Using PBEsol in VASP, we calculated the mean nearest-neighbour distance for one candidate at a time in order to find which of 9 crystals that contain arsenic reaches 2.693 Å within 0.020 Å.

The mean atomic mass of every candidate is known in advance and is given in the following table.

```
candidate      structure  mean atomic mass (u)
In3Sb2As           I-4m2                 110.5
Al2Ga2SbAs2P          Cm                  62.0
Ga6In6Sb2AsP9         Pm                  71.0
Al2Ga4As3N3         P3m1                  50.0
Li6SbAs             R-3m                  29.8
SrRhAs          P6_3/mmc                  88.5
Ca2As5P               Cm                  60.7
AlB3As2P2             Cm                  33.9
CaInAsO           P6_3mc                  61.5
```

Earlier data for crystals that contain arsenic suggest that the mean atomic mass and the mean nearest-neighbour distance vary together: where the mean atomic mass is higher, the mean nearest-neighbour distance is mostly larger as well. The choice of candidates followed this pattern.

The initial candidate was AlB3As2P2, whose mean nearest-neighbour distance came out at 2.054 Å. Since the value was too low, SrRhAs was calculated next, its mean atomic mass of 88.5 u being higher. The result was 2.700 Å. This crystal thus satisfies the target of 2.693 Å and concludes the search.